You want to know what biaxial strain in the (0001) plane brings the strain normal to the plane of AlInAsP (P3m1) to -0.491 %, give or take 0.070 %. I find out with SevenNet-0+D3(BJ) in SevenNet. The available runs cover -1, -0.5, +0.5 and +1 %, with nothing in between.

The first run, at -1 %, gives 0.721 %.
So far the value comes out too high. I choose -0.5 % next because a crystal that is stretched in a plane usually gets thinner across it, and it gives 0.360 %.
Drawing a straight line through the last two results, I expect the target near +0.68 %. I run the nearest available setting, +0.5 %, and get -0.342 %.
The step helps but falls short, so +1 % is next. It gives -0.683 %.
Although -0.491 % falls between the results for the neighbouring settings +0.5 % and +1 %, neither of them comes within the tolerance, so the search ends without a match. Of the two, +0.5 % comes closest with -0.342 %, and interpolating linearly between them puts the target near +0.72 %.